Calculations in the unnamed code with r2SCAN+D3(BJ) give the longitudinal speed of sound of one candidate at a time. The search covers 8 crystals that contain yttrium. The target is 8.76 km/s, within 0.09 km/s.

Each candidate comes with a known mean atomic mass:

\begin{tabular}{lrr}
\hline
candidate & structure & mean atomic mass (u) \\
\hline
YSc2AlN4 & I4/mmm & 33 \\
YScAlN3 & P3m1 & 34 \\
YSc2InN4 & I4/mmm & 44 \\
YSc2GaN4 & I4/mmm & 38 \\
YScInN3 & P3m1 & 48 \\
Y2O3 & P-3m1 & 45 \\
YScGaN3 & P3m1 & 41 \\
YBiS2O & P4/nmm & 76 \\
\hline
\end{tabular}

We can use a trend here. Earlier results for crystals that contain yttrium show that the longitudinal speed of sound is mostly lower where the mean atomic mass is higher. This points to the next candidate. The search begins with YScGaN3. It gives 7.39 km/s. That is too low. So a crystal with a lower mean atomic mass comes next: YSc2AlN4, whose mean atomic mass is 33 u. It gives 9.25 km/s. Draw a straight line through the last two results. It reaches the target near a mean atomic mass of 35 u. The closest remaining candidate is YScAlN3 (34 u), which gives 8.72 km/s. This is within the tolerance. It is the crystal we were looking for.